A target density among crystals that contain oxygen

Which of 14 crystals that contain oxygen reaches a density of 5.48 g/cm³, within 0.20 g/cm³? PET-MAD-S 1.6 calculations in UPET 0.3.1 test one candidate at a time.

Known mean atomic mass of the candidates:

| candidate | structure | mean atomic mass (u) |
|---|---|---|
| HfWO4 | Pc | 71.1 |
| MgCd4O5 | P6_3mc | 55.4 |
| CuSbS2O8 | Pm | 31.5 |
| Hf3SnO8 | Pmm2 | 65.2 |
| GeO2 | fluorite | 34.9 |
| SrTiO3 | I4/mcm | 36.7 |
| V2O5 | Pbam | 26.0 |
| Ba2Ta2O7 | Imma | 68.1 |
| AlGaHgO4 | R3m | 51.6 |
| HfO2 | P2_1/c | 70.2 |
| PbZrO3 | Amm2 | 69.3 |
| SrYGaO4 | I4mm | 44.3 |
| HfWO5 | I4mm | 63.2 |
| TaNbAs2O10 | Pm | 41.7 |

Among crystals that contain oxygen, those whose mean atomic mass is higher have mostly shown a higher density in earlier results. The search uses this as a guide.

The search starts with HfO2, which gives 10.07 g/cm³. This is too high. The next candidate should have a lower mean atomic mass. SrTiO3, at 36.7 u, gives 5.12 g/cm³. The linear estimate from the last two results is a mean atomic mass of about 39.1 u. The closest remaining candidate is TaNbAs2O10, at 41.7 u: 5.57 g/cm³. The result meets the target of 5.48 g/cm³, which ends the search with this crystal.